Question: at what biaxial strain in the (11-20) plane is the minimum direct gap of YAl5N6 (P3m1) equal to 3.921 eV, within 0.002 eV? Method: HSE06@PBE calculations with GPAW 26.7.0. All structures had first been relaxed with a separate method, PBE. The choice is limited to 0, +1.5, +3 and +4.5 %, the only settings at which runs can be made.

Start with 0 %: the result is 3.926 eV. The first result, taken at an end of the range, was too high. That leaves settings on one side only, so we go on with +1.5 %, which yields 3.920 eV. That is close enough to the target of 3.921 eV, and we are done after two runs. Between the runs, exactly 3.921 eV would lie at about +1.25 %, by interpolation.